Screening crystals of three elements for a given effective hole mass

The question is which of 16 crystals of three elements has an effective hole mass within 0.06 mₑ of 1.54 mₑ. Calculations with PBEsol+D3(BJ) in GPAW 26.7.0 are made for one candidate after another. Earlier calculations provide the band gap of the candidates. The following table summarises them.

```
candidate             band gap (eV)
GaInS2 (R3m)                   0.97
Na3ClO (Pm-3m)                 2.22
Al3AsP2 (P3m1)                 1.17
LiAlC (half-Heusler)           0.71
ZnHgS2 (P-4m2)                 0.57
LiICl2 (R-3m)                  1.36
CsSnAs (P6_3mc)                0.39
InHF2 (P4/mmm)                 0.92
AlGa2P3 (P3m1)                 1.44
BeHgS2 (R3m)                   0.85
GaInS2 (P-6m2)                 0.99
AlGa2As3 (Imm2)                1.06
Na3Li5O4 (P-43m)               3.56
CaMg2Bi2 (P-3m1)               0.58
ZnHgS2 (R3m)                   0.44
Sr4Te3S (Pm-3m)                1.59
```

For crystals of three elements, earlier results link band gap and effective hole mass. Those with a larger band gap mostly have a larger effective hole mass. This relation guides the choice.

The first candidate is AlGa2As3. Its effective hole mass comes out as 0.14 mₑ. A result that is too low calls for a larger band gap. The candidate Na3Li5O4 has 3.56 eV. It yields 1.58 mₑ. This value is within the tolerance. The search thus ends after two runs with this crystal.